## Biaxial strain in the (100) plane and the mean nearest-neighbour distance of Ga8Se5S3 (Cm)

We seek the biaxial strain in the (100) plane for which the calculated mean nearest-neighbour distance of Ga8Se5S3 (Cm) equals 2.3897 Å within 0.0020 Å. All runs use PBE+D3(BJ) in GPAW. The setting can take only the values -3.6, -2.4, -1.2 and 0 %, and each run uses one of these.

The search starts at 0 %. The result there is 2.4116 Å.
Result so far: too high. Physical basis for the next step: stretching a crystal usually moves its atoms apart. Next setting: -1.2 %, giving 2.4013 Å.
A straight line through the last two points puts the target near -2.6 %. We run at -2.4 %, the nearest available setting, and obtain 2.3905 Å.
The result lies within the tolerance of the target value, and the search stops after three runs.